Here the question is at which pressure the lattice parameter a of CoNi2PdSi8 (Cm) comes to 12.628 Å (within 0.007 Å). Calculations with r2SCAN in VASP provide the answer. Runs are available at 0, 1.5, 3 and 6 GPa and at no other settings.

Beginning at 1.5 GPa, we find 12.736 Å. The value so far is too high. Since pressure usually shortens the lattice parameters, the next run moved to 3 GPa, which gave 12.699 Å. From a straight line through the last pair of results, the target should be reached near 5.9 GPa. The nearest setting available to us is 6 GPa, and it yields 12.632 Å. This meets the target of 12.628 Å within the tolerance, which concludes the search.